This search covers 11 crystals that contain copper. The goal is a band gap of 0.95 eV within 0.03 eV, and candidates are calculated one after another using G0W0@PBE in ABINIT 10.8.3. Structural relaxation was done separately, with PBE, ahead of the calculations reported here. The table below gives the known mean atomic mass of each candidate.

| candidate | structure | mean atomic mass (u) |
|---|---|---|
| LiCuS | P6_3/mmc | 34.18 |
| RbCuTe | P4/nmm | 92.20 |
| Cu2O | Pn-3m | 47.70 |
| CuAuO | Cmme | 92.17 |
| Na2CuBr2Cl | P3m1 | 50.80 |
| Cu2Ag2SO | Cmm2 | 65.15 |
| CuAgO | Cmme | 62.47 |
| CuBr | zinc blende | 71.72 |
| Cu4SO | P-43m | 50.37 |
| CuCl | wurtzite | 49.50 |
| CuCl | rock salt | 49.50 |

Among crystals that contain copper, a higher mean atomic mass has mostly gone with a smaller band gap in earlier results, and this guides which candidate to try next.

Run 1: Cu2O, giving 1.25 eV.

Too high. We move to a crystal with a higher mean atomic mass, namely CuAgO (62.47 u), which gives 0.95 eV.

This crystal falls within the tolerance of the target, so the search ends with it.